For Si5GeN8 (I-4), runs with PBEsol in GPAW were used to locate the biaxial strain in the (100) plane that gives a minimum direct gap of 3.451 eV ± 0.040 eV. Calculations are available only at the following settings: 0, +1.5, +3 and +4.5 %.

At +4.5 %, the initial calculation yields 3.123 eV. A value that is too low at the outermost setting leaves only one direction open. This was the outcome of the first run, and the search continued with +1.5 %, which gave 3.553 eV. The target lies between the results at +1.5 % and +4.5 %, so the next run is made at +3 %, between them. It gives 3.372 eV. No setting meets the tolerance. The target of 3.451 eV lies between the results for the neighbouring settings +1.5 % and +3 %, but neither is close enough. The closer of the two is +3 %, with 3.372 eV. A straight line between the two results reaches the target at about +2.3 %.